Using r2SCAN in the unnamed code, we calculated the effective electron mass for one candidate at a time in order to find which of 13 crystals that contain zinc reaches 0.370 mₑ within 0.030 mₑ.

Prior calculations have established the band gap of all the candidates, and we summarise them as follows.

```
candidate,structure,band gap (eV)
Mg2ZnCd2HgTe6,P1,1.4
ZnAlCuSe3,Cm,1.0
ZnSiN2,R3m,1.2
ZnInAsTe,R3m,0.6
ZnBe3SeS3,R3m,2.0
Mg3Zn2S5,I4/mmm,1.1
ZnIn2O4,spinel,1.9
ZrTiZn2O6,C2/m,2.6
MgZnCd2O4,Amm2,0.8
Ba3Nb2ZnO9,P-3m1,3.4
ZnCd5Se3S3,P3m1,1.1
Zn4SiGe3O12,R3,2.9
Mg4ZnCdO6,Pm,3.2
```

Among crystals that contain zinc, earlier results show that a larger band gap generally goes with a larger effective electron mass. This trend guided the choice of candidates.

The first candidate, MgZnCd2O4, gave an effective electron mass of 0.173 mₑ.

With the result below the target, the search moved to ZnSiN2, whose band gap is larger at 1.2 eV, and obtained 0.253 mₑ.

Linear estimation from the two most recent results points to a band gap of about 1.8 eV. Among the remaining crystals, ZnIn2O4, with 1.9 eV, is closest and gave 0.214 mₑ.

ZnIn2O4 did not follow the expected trend and moved the result away from the target. Since the band gap evidently does not account for everything, further candidates were calculated. Since the value was too low, ZrTiZn2O6 was calculated next, its band gap of 2.6 eV being larger. The result was 1.281 mₑ.

A straight line through the last two results places the target at a band gap of about 2.0 eV. Of the remaining candidates, ZnBe3SeS3 (2.0 eV) comes closest, and it gave 0.385 mₑ.

This crystal thus satisfies the target of 0.370 mₑ and concludes the search.